Mg2Cd6Se5S3 (Cm), density. Want 4.561 g/cm³, within 0.008 g/cm³. Will scan biaxial strain in the (001) plane. PBE calculations in VASP. We can compute at -2, -1, 0, +1 and +2 % and at no other settings.

First run at −2 %: 4.646 g/cm³. −1 % is next, because stretching a crystal usually lowers its density and the value so far is too high. It gives 4.602 g/cm³. By a straight line through the last two points, the target lies at about −0.1 %. The run at 0 %, the closest setting available, gives 4.559 g/cm³. This is within the tolerance of the target. The search ends.